Calculations with PBE in GPAW 26.7.0 are used to determine the thickness of a film with (001) faces at which TiCoSi (Pnma) has a surface energy of 2.702 J/m², within 0.002 J/m². Runs can be carried out at 3.4, 6.9, 10.3 and 13.8 Å, and at no other settings.

Starting at 10.3 Å, the calculation returns 2.698 J/m².

This is below the target, and a single run does not show in which direction to move, so a second run is made at 6.9 Å. It gives 2.673 J/m².

The previous step was in the wrong direction. A run on the opposite side, at 13.8 Å, yields 2.702 J/m².

With this value inside the tolerance, no further runs are needed.

Listed in the table that follows are all of the runs discussed above, from first to last.

```
thickness (Å)  surface energy (J/m²)
10.3                           2.698
6.9                            2.673
13.8                           2.702
```